Finding the pressure that gives AlH3 (R-3c) its wanted Poisson's ratio

This search asks at which pressure AlH3 (R-3c) reaches a Poisson's ratio of 0.191, within 0.005. Quantum ESPRESSO with PBEsol supplies the values. Only the settings 0, 5, 10, 15 and 20 GPa are available for a run, and the search stays within them.

The search begins at 20 GPa, which gives 0.224. The search starts at the end of the available range, but the value there is too high. As a result, every remaining candidate lies on one side, and 10 GPa comes next. It yields 0.181. Between 10 GPa and 20 GPa the value crosses the target, so we calculate at 15 GPa next and find 0.206. Neither 10 GPa nor 15 GPa reaches the target within the tolerance, although their results lie on either side of 0.191, and no setting exists between them. The search therefore reports 10 GPa, the closer of the two, with 0.181. Connecting the two results by a straight line gives about 12.0 GPa for the target.

The following table collects all the runs from this section in the order of calculation.

| pressure (GPa) | Poisson's ratio |
|---|---|
| 20 | 0.224 |
| 10 | 0.181 |
| 15 | 0.206 |